I wanted to find the biaxial strain in the (0001) plane at which TaS2 (R3m) had a strain normal to the plane of 0.238 %, to within 0.060 %, and ran r2SCAN+rVV10 calculations in VASP to find it. The set of settings open to calculation was -2, -1, +1 and +2 %, and nothing else.

I started at +2 %, which gave -0.591 %. With the result too low, I used the fact that a crystal that is stretched in a plane usually gets thinner across it to pick the side of the next step. -1 % gave 0.260 %. The result was within the tolerance, which ended the search after two runs. Between the runs, an interpolation put the exact value of 0.238 % at around -0.92 %.